The task: find the share of Sn replaced by As at which Si2Sn (C2/m) has a density of states near the Fermi level of 0.140 states/eV per atom, to within 0.006 states/eV per atom. Each run is a PBE calculation in CP2K. Before these calculations, the structures had been relaxed with a different method, r2SCAN. The choice is limited to 0, 8.33, 12.5 and 25 %, the only settings at which runs can be made.

We start at 8.33 % and get 0.164 states/eV per atom. The value is too high. With only one run we cannot yet tell which direction lowers it, so a second run follows at 12.5 %: 0.183 states/eV per atom.

A linear estimate from the last two runs points to about 3.1 %, so we run at 0 %, the closest setting, and get 0.140 states/eV per atom. The result is within the tolerance, so no more runs are needed. The search took three runs.

All runs described so far are collected in the following table in the order of calculation.

\begin{tabular}{lr}
\hline
share replaced (\%) & DOS within 0.4 eV of the Fermi level (states/eV per atom) \\
\hline
8.33 & 0.164 \\
12.5 & 0.183 \\
0 & 0.140 \\
\hline
\end{tabular}